We want the thickness of a film with (100) faces at which TaMoSi2Ge2 (C2/m) has a density of states near the Fermi level of 0.467 states/eV per atom, to within 0.020 states/eV per atom. To find it we run PBE in SIESTA at several settings. Keep in mind that the geometries were taken from a PBEsol relaxation done beforehand. Runs are possible only at 4.1, 8.1, 12.2 and 16.3 Å.

Starting point: 4.1 Å, which gives 0.789 states/eV per atom. With the first run at an end of the range and its value too high, there is just one side left to search. Next in line is 12.2 Å, giving 0.572 states/eV per atom.

Right direction, too small a step. So we continue to 16.3 Å and get 0.471 states/eV per atom. That is close enough to 0.467 states/eV per atom to count, so the search ends after three runs.